Finding the share of O replaced by S that gives Li2O (antifluorite) a chosen mean nearest-neighbour distance

This section follows a search for the share of O replaced by S at which the mean nearest-neighbour distance of Li2O (antifluorite) equals 1.97 Å within 0.02 Å, using LDA in SIESTA. The calculations can only be run at the following settings: 0, 25, 50, 75 and 100 %.

We start at 25 % and obtain 2.07 Å. We are above the target, and with only one run the way forward is not clear. At 50 % the value is 2.15 Å. The last step went the wrong way, so the next run is at 0 %, on the other side. It gives 1.97 Å. This agrees with the target within the tolerance, which concludes the search.